### A target work function among films with (10-10) faces that contain nickel

Task: pick out, from 12 films with (10-10) faces that contain nickel, one with a work function of 2.7 eV (within 0.1 eV). The work function comes from PBE runs in VASP, one crystal per run.

We start from known values. Earlier calculations give the mean nearest-neighbour distance listed here for each candidate.

| candidate | crystal structure | film | mean nearest-neighbour distance (Å) |
|---|---|---|---|
| ZrAlNi(10-10) | P-62m | 6.0 Å | 2.54 |
| CoNiAs2(10-10) | P-3m1 | 9.4 Å | 2.35 |
| LaZnNi(10-10) | P-62m | 18.9 Å | 2.73 |
| NiSb(10-10) | NiAs type | 13.7 Å | 2.57 |
| Ni3Au(10-10) | – | 9 Å, Au at the surface | 2.47 |
| Co2NiSi6(10-10) | P-3m1 | 9.8 Å | 2.30 |
| MnNiTe2(10-10) | P-3m1 | 3.5 Å | 2.68 |
| NiTe2(10-10) | CdI2 type | 10.0 Å | 2.54 |
| MgNiO2(10-10) | R-3m | 5.2 Å | 1.96 |
| TiAl3Ni2(10-10) | P-3m1 | 4.8 Å | 2.44 |
| CoNi2Si6(10-10) | P-3m1 | 6.6 Å | 2.30 |
| NiPt(10-10) | R-3m | 4.7 Å | 2.49 |

Earlier results for films with (10-10) faces that contain nickel show a pattern. Those with a larger mean nearest-neighbour distance mostly have a smaller work function. This guides our choice. Start with NiPt(10-10). The calculated work function is 5.2 eV. A larger mean nearest-neighbour distance should bring the value down. So we try LaZnNi(10-10), at 2.73 Å. The result is 2.8 eV. This is the crystal we were looking for.